Target: an estimated Vickers hardness of 7.8 GPa within 0.7 GPa, among 12 crystals of four elements. Each candidate was calculated individually with PBEsol using VASP 6.6.1. The formation energy of each candidate, taken from earlier calculations, is listed below.

```
candidate    structure  formation energy (eV/atom)
Ga4SbAs2P        P-42m                     −0.2495
AlGa3SbP3          R3m                     −0.3016
AlGa3SbAs3        P3m1                     −0.2273
AlGa2SbP2        I-4m2                     −0.3048
Al2GaAs2P           Cm                     −0.4306
Al2GaBN4         I-42m                     −1.1123
AlGa2InSb4       P-42m                     −0.0918
Al3Ga3Sb5As       P3m1                     −0.1320
AlGaIn2Sb4       P-42m                     −0.0810
GaInBN3           Imm2                     −0.2485
AlGaIn2As4       P-42m                     −0.2668
AlGaB2N4            Cm                     −0.8836
```

For crystals of four elements, earlier results indicate that the estimated Vickers hardness tends to be lower when the formation energy is higher. This was used to select the next candidate.

1. The first candidate is AlGa2InSb4, with an estimated Vickers hardness of 3.9 GPa.
2. To raise the result, a candidate with a lower formation energy was selected: AlGaIn2As4, with −0.2668 eV/atom. It gives 4.9 GPa.
3. Linear estimate: a formation energy of about −0.7743 eV/atom. Nearest remaining candidate: AlGaB2N4, with −0.8836 eV/atom. Result: 24.8 GPa.
4. From a straight line through the previous two results, the target corresponds to a formation energy of about −0.3567 eV/atom. AlGa2SbP2, at −0.3048 eV/atom, is nearest among those left. Its result is 6.2 GPa.
5. The value lies below the target. Al2GaAs2P, whose formation energy is lower at −0.4306 eV/atom, was calculated next and gives 6.5 GPa.

The search was stopped after five runs. According to the results so far and the rule used to select candidates, the sought crystal should have a formation energy in the range −0.8836 eV/atom to −0.4306 eV/atom. No untried candidate lies in this range, and the closest value obtained was 6.5 GPa, for Al2GaAs2P.